# Thickness of a film with (110) faces as a control on the band gap of GaP (zinc blende)

The aim is to find the thickness of a film with (110) faces at which GaP (zinc blende) attains a band gap of 0.30 eV, to within 0.03 eV. Calculations with PBEsol+D3(BJ) in GPAW 26.7.0 provide the answer. We restrict the runs to 5.8, 9.6, 13.5 and 17.3 Å, and no intermediate settings are computed.

We begin at 9.6 Å and obtain 0.83 eV. This is too high, and a single run does not show which way to go, so a second run follows at 13.5 Å. It gives 0.84 eV.

The result moves away from the target. We turn to the other side, at 5.8 Å, and obtain 0.29 eV. This is within the tolerance of the target value, so the search ends.